For Si5Sn (P3m1), the band gap depends on shear strain between [0001] and [11-20]. The aim is a value of 0.53 eV, within 0.01 eV. The calculations are done with HSE06 in VASP 6.6.1. Before these calculations, the structures were relaxed. The method for that step was r2SCAN. The settings at which a calculation may be performed are restricted to 0, +1.2, +2.4 and +3.6 %.

A first calculation at 0 % gives 0.57 eV.

The first value was too high. It came from a setting at the end of the range. Every other setting lies on the same side. We try +1.2 % and get 0.53 eV.

This result is within the tolerance. In total the search used two runs.